For GaSe (P-6m2), I searched for the strain along [1-100] under uniaxial stress that gives a minimum direct gap of 0.958 eV within 0.020 eV, using vdW-DF-C09 in SIESTA. All calculations use structures relaxed previously with HSE06+D3. There are no runs outside -3.6, -2.4, -1.2 and 0 %, so intermediate settings cannot be checked.

A first run at -1.2 % yields 1.085 eV.
The value is above target. To find the direction, a second run at 0 % gives 0.969 eV.
That is close enough to 0.958 eV to be within the tolerance, so no further runs are needed.